### Crystals of space group P6_3/mmc that contain carbon with a prescribed formation energy

Among 13 crystals of space group P6_3/mmc that contain carbon, we look for one with a formation energy of -0.82 eV/atom, to within 0.03 eV/atom. Candidates are calculated one after another with PBE in CP2K.

From earlier calculations, the volume per atom of every candidate is known. The values are:

| candidate | volume per atom (Å³) |
|---|---|
| Cr2GeC | 11.27 |
| AlW3C2 | 12.52 |
| Ta3AlC2 | 13.27 |
| Ti2AlC | 13.97 |
| Ta3CrC2 | 12.72 |
| Zr3AlC2 | 16.15 |
| TaC | 13.02 |
| Ta3C2 | 13.30 |
| Zr3C2 | 16.07 |
| Mo2AlC | 13.35 |
| HfC | 14.56 |
| Ta3RuC2 | 12.95 |
| V2AlC | 11.99 |

Among crystals of space group P6_3/mmc that contain carbon, a larger volume per atom has mostly gone with a lower formation energy in earlier results. The search uses this as a guide.

The first candidate is Zr3C2. Its formation energy comes out at -0.78 eV/atom. The last result is too high, so the next candidate has a larger volume per atom: Zr3AlC2, with 16.15 Å³. It gives -0.81 eV/atom. This crystal meets the target -0.82 eV/atom within the tolerance, so it is the one sought. The search ends after two runs.